Search log for Sn (diamond): which biaxial strain in the (001) plane gives an in-plane stress of -0.8 GPa, with a tolerance of 0.1 GPa? Each point is a PET-OMat-S calculation in UPET. Only -1.5, -0.75, +0.75 and +1.5 % are available as settings for the runs.

A first run is made at -0.75 % and gives -0.4 GPa. Current result is too high, and more stretching needs more tensile stress. That points to -1.5 %, which comes out at -0.8 GPa. -1.5 % gives -0.8 GPa, which meets the target of -0.8 GPa. That ends the search, after two runs.